We search 11 crystals of space group R3 for an effective electron mass of 1.518 mₑ, within 0.050 mₑ, calculating one candidate after another with PBE+D3(BJ) as implemented in VASP 6.6.1. For reference, the following table lists the band gap of each candidate, taken from earlier calculations.

```
candidate,band gap (eV)
SnPbCl6,2.61
Hf3TeS5,0.59
HfCdBr6,2.81
SnPbI6,0.64
ScBN2,0.60
Mg2SiSe6S,0.91
GaIn3O6,1.26
PbSb2O6,0.95
SnPbBr6,1.58
LaAsI6,2.45
AlGa2InS6,0.95
```

Looking at earlier results for crystals of space group R3, a larger band gap usually comes with a larger effective electron mass. The search makes use of this.

The search opens with Hf3TeS5, and its effective electron mass is 0.511 mₑ.

That is too low, so we turn to a crystal with a larger band gap: LaAsI6, whose band gap is 2.45 eV. It gives 1.507 mₑ.

So this crystal is the one sought, found in two runs.